A target ionisation energy among films that contain sodium

Which of 14 films that contain sodium has an ionisation energy of 6.7 eV, within 0.2 eV? The ionisation energy is calculated with HSE06 in VASP 6.6.1, one candidate at a time. The crystal structures were relaxed beforehand with PBEsol.

Previous calculations provide the band gap for all candidates:

| candidate | crystal structure | film | band gap (eV) |
|---|---|---|---|
| Na3I2Br(11-20) | P-6m2 | 4.3 Å | 5.067 |
| Na2BiSbS4(11-20) | – | 8 Å, Sb at the surface | 2.404 |
| KNaLi2Te2(110) | Pmma | 4.6 Å | 2.805 |
| NaLi5P2(11-20) | P3m1 | 6.5 Å | 1.549 |
| Na2Mg2SbAs(110) | Pmma | 4.5 Å | 1.581 |
| Na3Bi(0001) | P6_3/mmc | 14.4 Å | 0.455 |
| NaLiCl2(110) | P4/mmm | 10.7 Å | 6.592 |
| NaAsHF5(001) | – | 8 Å, H at the surface | 7.517 |
| Na2AgCl3(001) | – | 8 Å, Na at the surface | 3.515 |
| NaBS2(110) | P2_1/c | 8.5 Å | 3.129 |
| NaSnSb(10-10) | P6_3mc | 3.7 Å | 1.059 |
| NaSnN(11-20) | P6_3mc | 10.0 Å | 1.318 |
| Na3LiS4(11-20) | P-6m2 | 10.8 Å | 2.273 |
| NaS(11-20) | P6_3/mmc | 4.5 Å | 2.900 |

For films that contain sodium, earlier results show that the ionisation energy is mostly higher where the band gap is larger. This helps in choosing which candidate to try.

The first candidate is Na3Bi(0001). Its ionisation energy comes out as 3.1 eV.

The result is below the target. A crystal with a larger band gap is next, Na2AgCl3(001) at 3.515 eV, and it gives 5.7 eV.

A linear estimate through the last two points gives a band gap of about 4.692 eV. The nearest candidate still untried is Na3I2Br(11-20), at 5.067 eV, and it gives 7.3 eV.

The search ends without a match. Based on the results so far and the rule that guided the search, the wanted crystal should have a band gap between 3.515 eV and 5.067 eV. None of the untried candidates falls in that range. The closest result was that of Na3I2Br(11-20), at 7.3 eV.